Target: lattice parameter a of Al2O3 (R-3c) equal to 4.7566 Å, within 0.0020 Å. The pressure needed is found from PBEsol calculations in GPAW. Calculations can be carried out at 0, 2, 4 and 6 GPa and at no other settings.

Run 1, at 0 GPa: 4.7918 Å.

Result so far: too high. It is known that pressure usually shortens the lattice parameters. Accordingly, 2 GPa was run next and gave 4.7794 Å.

By a straight line through the two latest results, the target lies at about 5.7 GPa. The run at 6 GPa, nearest to it, gives 4.7560 Å.

This falls within the tolerance, so no further settings were tried.

The runs described above are tabulated below in order of execution.

```
pressure (GPa)   a (Å)
0               4.7918
2               4.7794
6               4.7560
```